Control of lattice parameter c in Sr2ZrHfO6 (Amm2) by pressure

This section searches for the pressure that gives Sr2ZrHfO6 (Amm2) a lattice parameter c of 5.8405 Å, with a tolerance of 0.0080 Å. All runs use PBE, as implemented in VASP. The available settings are limited to 0, 4, 8 and 12 GPa.

A first calculation at 0 GPa gives 5.9044 Å. So far the value is too high. The next setting, 8 GPa, is chosen on the side indicated by the fact that pressure usually shortens the lattice parameters, and it gives 5.7936 Å. From a linear estimate through the last two points, the target lies at about 4.6 GPa. The run at the nearest available setting, 4 GPa, gives 5.8437 Å. This run is within the tolerance, and the search concludes after three runs.